### Finding the crystal among films with (110) faces with the wanted ionisation energy

Which of these 8 films with (110) faces has an ionisation energy of 5.365 eV, within 0.060 eV? We calculate the ionisation energy one candidate at a time with WC in GPAW 26.7.0. All geometries come from an earlier relaxation with PBEsol.

Earlier calculations already give the band gap of each candidate, listed below.

\begin{tabular}{lrrr}
\hline
candidate & crystal structure & film & band gap (eV) \\
\hline
In2Tl3I5(110) & – & 15 Å, In at the surface & 0.9 \\
Pb2SeS(110) & P4/mmm & 12.0 Å & 0.9 \\
MgZnO2(110) & – & 8 Å, Zn at the surface & 1.3 \\
InP(110) & zinc blende & 6.2 Å & 0.5 \\
BN(110) & zinc blende & 10.2 Å & 2.4 \\
ZrO2(110) & – & 7 Å, Zr at the surface & 3.1 \\
Zr3Hf2O10(110) & – & 7 Å, Hf at the surface & 3.3 \\
HgSe(110) & – & 9 Å, Se at the surface & 0.6 \\
\hline
\end{tabular}

For films with (110) faces, past results suggest that a higher ionisation energy usually comes with a larger band gap. We pick candidates with that in mind. Our first calculation, for Pb2SeS(110), gives 4.406 eV. Too low. Going to a larger band gap, we tried BN(110) (2.4 eV) and got 6.537 eV. A linear estimate from the last two results points to a band gap near 1.6 eV. The nearest remaining candidate is MgZnO2(110) (1.3 eV), which gives 4.569 eV. We are stopping the search at this point. Based on what we have computed and on the rule we followed, the wanted band gap lies somewhere between 1.3 eV and 2.4 eV. None of the candidates still untried sits in that interval. For the record, MgZnO2(110)'s value of 4.569 eV was the closest we got.